We calculate the density of 9 crystals that contain silicon one by one with PET-OMat-S in UPET 0.3.1 until one reaches 10.98 g/cm³ within 0.20 g/cm³. For all candidates, the mean atomic mass is known in advance, as the following table shows.

```
candidate  structure  mean atomic mass (u)
MnAl2Si     P6_3/mmc                 34.25
FeSi2       fluorite                 37.34
TaWSi2Ge2         C2                 94.37
CuSi2         I4/mcm                 39.91
Pd4SiGe3          Pm                 83.96
WSiGe           Cmmm                 94.85
VSi4C5          P3m1                 22.33
Co4NiSi10       R-3m                 38.35
TiPdSi2         Pmmm                 52.61
```

The choice follows a trend from earlier results for crystals that contain silicon: where the mean atomic mass is higher, the density is mostly higher as well.

Our first calculation, for TiPdSi2, gives a density of 6.12 g/cm³. To bring the result up, we take a crystal with a higher mean atomic mass, namely TaWSi2Ge2 at 94.37 u. Its result is 10.37 g/cm³. This is too low, so we turn to a crystal with a higher mean atomic mass: WSiGe, with 94.85 u, which gives 10.85 g/cm³. The result matches the target within the tolerance, which identifies this crystal as the one sought.